# Finding the biaxial strain in the (010) plane that gives SiGeN2O (Cc) a target minimum direct gap

At what biaxial strain in the (010) plane does the minimum direct gap of SiGeN2O (Cc) come to 5.121 eV, within 0.050 eV? To find out, we ran HSE06@PBE calculations in GPAW 26.7.0 at several settings. These calculations start from structures that had already been relaxed with PBEsol. The settings open to us are -3, -1.5, 0, +1.5 and +3 %, and no runs are possible in between.

At +3 %, the first calculation yields 4.837 eV. The first run used the setting at the very end of the range, and its result came out too low. That leaves only the settings on one side of it, so the next run used 0 %, which gave 5.434 eV. From a straight line through the previous two points, the target should lie at roughly +1.6 %. Running at the nearest setting, +1.5 %, gives 5.153 eV. This lies within the tolerance of the target, so the search ends here, after three runs.